This section finds, by PBEsol calculations in VASP, the biaxial strain in the (100) plane at which the density of AlIn3AsN3 (Pm) comes within 0.01 g/cm³ of 6.13 g/cm³. Calculations are available only at -1.2, 0, +1.2 and +2.4 %.

Run 1: 0 %, result 6.04 g/cm³. It is known that stretching a crystal usually lowers its density. As the value so far is too low, the search continued with -1.2 %. The result was 6.13 g/cm³. This meets the target within the tolerance. No further runs were made.